Here I looked for the strain along [0001] under uniaxial stress that gives ScTiC2 (R-3m) a uniaxial stress of -2.42 GPa, allowing a deviation of 0.50 GPa. All runs used PBEsol in VASP. Keep in mind that we can only run the calculations at -2, -1, +1 and +2 %, so the answer has to be one of those settings.

I started at -2 %, which gives -5.08 GPa. The current result is too low, and more stretching needs more tensile stress. Putting those two together, the next setting to try was +1 %. It gave 2.67 GPa. A straight line through the last two runs reaches the target at about -1.0 %. The nearest setting available is -1 %, which gives -2.56 GPa. This is close enough to the target of -2.42 GPa, and the search ends after three runs.